# Sc2AlInN4 (P-4m2): strain along [100] under uniaxial stress required for a target minimum direct gap

The minimum direct gap of Sc2AlInN4 (P-4m2) is to be brought to 1.611 eV (tolerance 0.008 eV) by varying the strain along [100] under uniaxial stress. Each run uses PBE in VASP. Runs can be set up at -2.25, -1.5, -0.75 and 0 %. Intermediate settings are not possible.

The first calculation, at 0 %, yields 1.702 eV. The starting setting was the end of the available range, and its value was too high. The search can move in one direction only. Next: -0.75 %, giving 1.671 eV. The last two runs, joined by a straight line, put the target near -2.20 %. At -2.25 %, the nearest setting, the result is 1.597 eV. Between -2.25 % and -0.75 %: next setting -1.5 %, result 1.635 eV. The target 1.611 eV falls between the results of the neighbouring settings -2.25 % and -1.5 %. Neither is within tolerance. Best available: -2.25 %, 1.597 eV. By linear interpolation the target would be reached near -1.97 %.

Below is a list of each run from first to last.

| strain (%) | minimum direct gap (eV) |
|---|---|
| 0 | 1.702 |
| -0.75 | 1.671 |
| -2.25 | 1.597 |
| -1.5 | 1.635 |